A crystal with a set shear modulus among crystals that contain chromium

Candidates: 10 crystals that contain chromium. Wanted: a shear modulus of 34.9 GPa, tolerance 2.0 GPa. The shear modulus is computed candidate by candidate with SevenNet-l3i5 in SevenNet 0.13.0. Known volumes per atom from earlier calculations, listed by candidate:

```
candidate	volume per atom (Å³)
CrCoB2 (Pmn2_1)	8.204
CrCoNi2B4 (Pm)	8.210
Zr2Cr2ReW (C2/m)	16.829
ZnCr4GeC2 (P-6m2)	11.118
Cr3Fe3Ge2 (Amm2)	11.964
HfTi4CrN6 (P3m1)	9.810
Ti3Cr3Al2C4 (P-3m1)	11.647
CrMoC (P3m1)	11.424
Cr2AlAs (P2_1)	13.712
Ba2HfCrO6 (P4/mmm)	13.891
```

Guide for this search: among crystals that contain chromium, those with a larger volume per atom mostly have a lower shear modulus. This comes from earlier results.

Starting candidate: CrMoC, with 74.8 GPa. The result is above the target. Zr2Cr2ReW has a larger volume per atom (16.829 Å³) and is tried next. It gives 35.3 GPa. Done. Zr2Cr2ReW, with 35.3 GPa. Total: two runs.